At what biaxial strain in the (10-10) plane does the density of HfMoN2 (P-6m2) reach 11.485 g/cm³, to within 0.020 g/cm³? This is answered with a series of PBEsol calculations in VASP 6.6.1. Calculations can be carried out only at -0.8, 0, +0.8 and +1.6 %, so any answer is restricted to these settings.

A first calculation at 0 % returns 11.729 g/cm³. At this point the result is too high. It is known that stretching a crystal usually lowers its density, so the search moves to +1.6 %, obtaining 11.482 g/cm³. The result is close enough to 11.485 g/cm³, and the search stops here after two runs. For reference, interpolating between runs places exactly 11.485 g/cm³ at around +1.581 %.